At which biaxial strain in the (110) plane does the mean nearest-neighbour distance of BaSrHf2O6 (I-42m) come to 2.195 Å, within 0.002 Å? We answer this with calculations using PBE in CP2K 2026.2. We restrict the calculations to the settings -2, -1, 0, +1 and +2 %, since the setup admits no others.

We start at 0 % and obtain 2.227 Å.

So far the value is too high. We know that stretching a crystal usually moves its atoms apart. The next run therefore uses -2 % and returns 2.195 Å. The result meets the target of 2.195 Å within the tolerance, so the search stops here.